Searching crystals that contain phosphorus for a given bulk modulus

The task: find, among 14 crystals that contain phosphorus, a crystal whose bulk modulus is 45 GPa within 3 GPa. We run MACE-MPA-0 in MACE, one candidate at a time.

For each candidate, the volume per atom is already known from earlier calculations, as listed here.

\begin{tabular}{lrr}
\hline
candidate & structure & volume per atom (Å³) \\
\hline
GaB2P3 & Imm2 & 14.0 \\
Bi6Sb2AsPCl2O8 & P1 & 20.4 \\
In3SbAsP & Pm & 30.6 \\
Al2In5As5P2 & R3m & 26.9 \\
Al3SbAsP & Cm & 24.2 \\
Al2GaP2N & P3m1 & 17.0 \\
La4Zn8As3PC4 & I4mm & 18.9 \\
TiNbPC & P4/mmm & 12.8 \\
GaIn2Bi2P & I-4m2 & 32.7 \\
GaAlP2 & P-4m2 & 20.8 \\
Al6Sb3As2P & P31m & 25.9 \\
La2PO2 & I4/mmm & 20.2 \\
Ga2PN & Pmn2\_1 & 16.0 \\
NaScPBr & R3m & 24.2 \\
\hline
\end{tabular}

We can use what is known for crystals that contain phosphorus. In earlier results, those with a larger volume per atom mostly had a lower bulk modulus, so that is how we pick. For La2PO2, the first candidate, the bulk modulus is 95 GPa. Since that is too high, we choose Al2In5As5P2, with a larger volume per atom of 26.9 Å³, and obtain 61 GPa. A straight line through the last two results puts the target at a volume per atom of about 30.1 Å³. The nearest remaining candidate is In3SbAsP, at 30.6 Å³, and it gives 50 GPa. A linear estimate through the last two points suggests a volume per atom near 32.3 Å³. GaIn2Bi2P, with 32.7 Å³, is the nearest candidate left, and it gives 44 GPa. The search stops with this crystal, since it is the one we were looking for.